Here's the question: at which biaxial strain in the (100) plane does the in-plane stress of CrWSi2Ge2 (Amm2) reach 6.908 GPa, to within 0.900 GPa? We answer it with MACE-MPA-0 calculations in MACE 0.3.16. Here the choice is fixed in advance: a run is possible at -2, -1, +1 and +2 % and at no other setting.

Our first run is at -1 %, and it returns -4.784 GPa. Here is the reasoning. The value is too low, and more stretching needs more tensile stress. Following that, we pick +1 % and get 4.005 GPa. A linear estimate from the last two runs points to about +1.7 %. Taking the nearest available setting, +2 %, we get 7.298 GPa. Close enough to 6.908 GPa, and the search ends after three runs.

Putting it all together, this table has each run in sequence, first to last.

| strain (%) | in-plane stress (GPa) |
|---|---|
| -1 | -4.784 |
| 1 | 4.005 |
| 2 | 7.298 |